The target is a mean nearest-neighbour distance of 2.40 Å for MoSe2 (single layer), within 0.01 Å. The corresponding share of Se replaced by S is located by a sequence of Stillinger-Weber calculations in LAMMPS 22 Jul 2025. The set of settings at which runs are possible is limited to 0, 33.3, 66.7, 83.3 and 100 %.

Starting at 66.7 %, the calculation returns 2.42 Å.

As the result is too high and its dependence on the setting is not yet known, a second run follows at 83.3 %, which yields 2.40 Å.

Since this is within the tolerance, the search terminates here, having required two runs.